The aim is to find the pressure at which the mean nearest-neighbour distance of RbIn2MoF6 (Fm-3m) reaches 2.3216 Å, within 0.0040 Å. Calculations with PBE in VASP are used to answer this. Runs can be carried out at 0, 2, 4, 6 and 8 GPa, and at no other settings.

The search begins at 0 GPa, where the result is 2.3748 Å.

As the result is too high and pressure usually brings the atoms closer together, the search moves to 4 GPa. That run gives 2.3240 Å. The result is close enough to the target value of 2.3216 Å, so the search ends after two runs.